## Searching crystals of space group R3m for a given density

Aim: among 11 crystals of space group R3m, find one with a density of 4.02 g/cm³, within 0.20 g/cm³. Candidates are calculated one by one with PBE in SIESTA 5.4.2.

The table lists the mean atomic mass of each candidate, which is already known.

| candidate | mean atomic mass (u) |
|---|---|
| ZrHfTi2N4 | 52.7 |
| Mg3GaInO6 | 32.1 |
| MgAlGaO4 | 26.4 |
| ZrTaCN | 74.5 |
| Cd3HgTe4 | 131.0 |
| ZnHg4Te3S2 | 131.5 |
| TiNbSiC | 45.2 |
| Si3Sn2C3 | 44.7 |
| GePb2C | 124.8 |
| ZnCdO2 | 52.4 |
| Ni2Cu3AgSn2 | 81.7 |

Earlier results suggest a rule for crystals of space group R3m. Those with a higher mean atomic mass mostly show a higher density, and the next candidate is picked accordingly.

The first candidate is Ni2Cu3AgSn2, with a density of 9.08 g/cm³. That is too high, so next comes a crystal with a lower mean atomic mass: Mg3GaInO6, at 32.1 u. It gives 4.30 g/cm³. A straight line through the last two results puts the target at a mean atomic mass of about 29.2 u. Of those left, MgAlGaO4 comes nearest (26.4 u) and gives 4.07 g/cm³. This crystal is the one sought. The search is complete after three runs.